Sought among 14 crystals of space group P31m: a minimum optical phonon frequency of 383.7 cm⁻¹, within 7.0 cm⁻¹. Candidates are calculated one at a time with PBE in VASP.

Earlier calculations give the mean nearest-neighbour distance of each candidate:

```
candidate    mean nearest-neighbour distance (Å)
Al3Ga2InN6                                 1.938
Al3Ga2InSb6                                2.705
Zn3Si2GeN6                                 1.812
AlB5N6                                     1.596
AlGa2In3Sb6                                2.744
GaIn5P6                                    2.498
Si5PbC6                                    1.922
Sc5AlN6                                    2.062
Al5InSb6                                   2.708
Si5C                                       2.102
Al5InN6                                    1.920
Si5Sn                                      2.399
Al3Ga2InP6                                 2.397
AlGa2In3P6                                 2.433
```

Among crystals of space group P31m, those with a larger mean nearest-neighbour distance have mostly had a lower minimum optical phonon frequency in earlier results, which guides the search.

For AlGa2In3P6, the first candidate, minimum optical phonon frequency is 65.0 cm⁻¹. Since the target is undershot, the next candidate is AlB5N6, whose mean nearest-neighbour distance is smaller at 1.596 Å, and it returns 384.4 cm⁻¹. This crystal is the one looked for, and the search ends here.